My target is a strain normal to the plane of -1.2 % for InI3 (P2_1/c), with a tolerance of 0.3 %. I vary the biaxial strain in the (001) plane and calculate each setting with PET-MAD-S 1.6+D3(BJ) in UPET. For this question I am limited to the settings -3, -1.5, +1.5 and +3 %, and I cannot place runs between them.

My first calculation was at -1.5 %. The result is 1.4 %. The value so far was too high. Since a crystal that is stretched in a plane usually gets thinner across it, I moved to +3 %, on the side this points to, and obtained -2.8 %. The linear estimate from the last two runs is about +1.3 %. At +1.5 %, the nearest setting I can use, the result is -1.4 %. Since this is within the tolerance, no further runs were needed.